Target: a density of 4.73 g/cm³ (tolerance 0.01 g/cm³) for ScGaN2 (P3m1), adjusted through the biaxial strain in the (11-20) plane. Method: PET-OMAD-S, UPET 0.3.1. Calculations are available only at -2, -1, 0, +1 and +2 %.

The initial calculation at 0 % yields 4.64 g/cm³.

The result is too low. The side of the next step is fixed by the fact that stretching a crystal usually lowers its density, and the run at -1 % gave 4.69 g/cm³.

A straight line through the last two runs reaches the target at about -1.8 %. The nearest available setting is -2 %, which gives 4.73 g/cm³.

With this result inside the tolerance, the search is complete. It required three runs.